The goal is a crystal with a maximum zone-centre phonon frequency without LO shift of 728.23 cm⁻¹, within 10.00 cm⁻¹, from a pool of 12 crystals with the rutile structure. Calculations with PET-OMat-S, run in UPET, check the candidates one by one. Each candidate's mean nearest-neighbour distance has been calculated before. The values are as follows.

| candidate | mean nearest-neighbour distance (Å) |
|---|---|
| SiO2 | 1.774 |
| MgF2 | 2.014 |
| Ti2N | 2.078 |
| TiO2 | 1.962 |
| SnO2 | 2.091 |
| PbO2 | 2.203 |
| NbO2 | 2.044 |
| NiF2 | 2.023 |
| VF2 | 2.119 |
| IrO2 | 1.976 |
| GeO2 | 1.899 |
| HfO2 | 2.095 |

Earlier results for crystals with the rutile structure show that those with a larger mean nearest-neighbour distance mostly have a lower maximum zone-centre phonon frequency without LO shift. This guides the choice of the next candidate. The search starts with NbO2, whose maximum zone-centre phonon frequency without LO shift turns out to be 672.22 cm⁻¹. The value falls short, which calls for a smaller mean nearest-neighbour distance. Next comes MgF2, with 2.014 Å, and it yields 490.57 cm⁻¹. The value for MgF2 moves the wrong way, showing that more than mean nearest-neighbour distance matters. The search carries on. Since the result is too low, the search turns to SiO2, whose mean nearest-neighbour distance is smaller at 1.774 Å. Its result is 900.21 cm⁻¹. The last two results, taken along a straight line, suggest a mean nearest-neighbour distance of about 1.875 Å. Among the remaining candidates, GeO2 with 1.899 Å lies closest. Its result is 780.96 cm⁻¹. A linear estimate from the last two results points to a mean nearest-neighbour distance near 1.954 Å. The closest remaining candidate is TiO2, with 1.962 Å, and its result is 767.59 cm⁻¹. The value is above the target, so the next choice is IrO2, with a larger mean nearest-neighbour distance of 1.976 Å, and it gives 721.52 cm⁻¹. This is the crystal the search was looking for, found after six runs.